The aim was to find the biaxial strain in the (11-20) plane for which the band gap of MoS2 (P6_3/mmc) equals 1.18 eV within 0.01 eV. All runs used HSE06@PBE in GPAW. These calculations were performed on structures relaxed earlier with PBE+D3(BJ). Calculations are available only at the following settings: -1, 0, +1 and +2 %.

An initial calculation at 0 % yields 1.25 eV. This lies above the target. A second run at +2 %, needed to determine the direction of change, yields 1.36 eV. The straight line through the last two points meets the target at roughly -1.3 %. We therefore ran -1 %, the nearest available setting, and obtained 1.18 eV. This agrees with the target of 1.18 eV within the tolerance, and the search ends after three runs.

All of the calculations discussed in this section are listed below in the order of execution.

```
strain (%)	band gap (eV)
0	1.25
2	1.36
-1	1.18
```